## Finding the biaxial strain in the (0001) plane that gives VS2 (CdI2 type) a chosen minimum optical phonon frequency

Our goal: tune the biaxial strain in the (0001) plane until the minimum optical phonon frequency of VS2 (CdI2 type) comes to 253 cm⁻¹, to within 1 cm⁻¹. Each run is a PBE+D3(BJ) calculation done in VASP. The list of possible settings is short: 0, +1.2, +2.4 and +3.6 %. Nothing outside that list can be run.

Starting at 0 %, we get 256 cm⁻¹. Starting at the edge of the available settings gave a value above what we want. Nothing lies past that edge, so the search can only continue inward, with +1.2 %. That run gives 249 cm⁻¹. We end up with 0 % and +1.2 %, two neighbouring settings whose results bracket 253 cm⁻¹ without either falling within the tolerance. The closer one is 0 %, at 256 cm⁻¹. A straight line between them crosses the target at about +0.5 %.